We look among 10 crystals that contain tin for a minimum direct gap of 2.5 eV within 0.1 eV, calculating one candidate after another with LDA in SIESTA. Before these calculations, the structures were relaxed using r2SCAN.

The mean atomic mass, already known, is listed for each candidate:

| candidate | mean atomic mass (u) |
|---|---|
| SnC (P6_3mc) | 65.4 |
| BaSn2PbO6 (P4/mmm) | 67.8 |
| BaSrHfSnO6 (Pmmm) | 61.8 |
| Mg2SiSnN4 (C2) | 31.4 |
| Ge4SnTe4Se (R3m) | 99.9 |
| TiSn3S8 (R-3m) | 55.0 |
| Sc2SnTe4 (I-4m2) | 102.7 |
| SrCaSn2O6 (P4/mmm) | 46.1 |
| SnPb4TeS4 (R3m) | 120.3 |
| ZnAg2SnS4 (I-42m) | 66.0 |

Guide: for crystals that contain tin, earlier results show a smaller minimum direct gap mostly where the mean atomic mass is higher.

1. First: Ge4SnTe4Se, giving 0.7 eV.
2. Too low. Next is TiSn3S8, whose mean atomic mass is lower (55.0 u). Result: 0.4 eV.
3. The result for TiSn3S8 moved away from the target, against the rule of thumb, so mean atomic mass is not all that counts. The search continues. A crystal with a lower mean atomic mass is required because the result lies below the target. Mg2SiSnN4, with a mean atomic mass of 31.4 u, is calculated next and gives 2.5 eV.

So this crystal is the one sought.